Goal: among 9 films that contain calcium, find one whose surface energy is 0.441 J/m² within 0.020 J/m². Method: MACE-MPA-0 calculations in MACE 0.3.16, one candidate after another. Before choosing, we collect what is already known. Earlier calculations provide the mean nearest-neighbour distance for each candidate:

```
candidate	crystal structure	film	mean nearest-neighbour distance (Å)
CaLi2GeO4(100)	I-42m	5.1 Å	1.893
CaLi2(100)	I4/mmm	17.1 Å	3.140
SrCaO2(11-20)	P-6m2	5.1 Å	2.267
CaMnSi(100)	P4/nmm	7.9 Å	2.534
SrCaNi4As4(010)	C2/m	6.1 Å	2.474
SrCaSb(100)	I4/mmm	12.1 Å	3.311
CaNiAgP2(100)	I-4m2	4.0 Å	2.460
CaSnO3(11-20)	R-3	5.5 Å	2.084
Ca4Sb2Se(11-20)	P-6m2	5.0 Å	2.906
```

Among films that contain calcium, a larger mean nearest-neighbour distance mostly goes with a lower surface energy, as earlier results show. We use this to choose among the candidates.

Candidate 1 is CaSnO3(11-20), with a calculated surface energy of 1.065 J/m².

Too high. Following the rule of thumb, we pick CaLi2(100), with a larger mean nearest-neighbour distance of 3.140 Å. The result is 0.441 J/m².

This result is within the tolerance, so this is the crystal being sought.